At which biaxial strain in the (010) plane does the strain normal to the plane of NbW2Mo3 (C2/m) reach −0.624 %, within 0.100 %? Calculations with PET-MAD-S 1.6 in UPET are used to answer this question. Calculations are available only at the following settings: -1.6, -0.8, +0.8 and +1.6 %.

The first run, at −0.8 %, gives 0.637 %. It is well established that a crystal that is stretched in a plane usually gets thinner across it. As the current result was too high, the setting +1.6 % was the sensible next choice, and it returned −1.293 %. A straight line through the previous two results meets the target at approximately +0.77 %. Running at the nearest available setting, +0.8 %, gives −0.648 %. That is close enough to the target of −0.624 %, so the search stops after three runs.